### Finding the strain along [001] under uniaxial stress that gives HfTiCN (P4/mmm) a chosen mean nearest-neighbour distance

This search uses r2SCAN in the unnamed plane-wave code to find the strain along [001] under uniaxial stress at which HfTiCN (P4/mmm) reaches a mean nearest-neighbour distance of 2.2157 Å within 0.0040 Å. Runs were not possible at arbitrary settings. We could use -1.6, -0.8, 0, +0.8 and +1.6 % and no others.

Our first calculation is at 0 %. The result is 2.1967 Å. The result so far is too low. Since stretching a crystal usually moves its atoms apart, the next setting should lie on the side that corrects this, so we ran +0.8 %, which gave 2.2143 Å. That is close enough to the target of 2.2157 Å, and no further runs were needed. In total the search took two runs.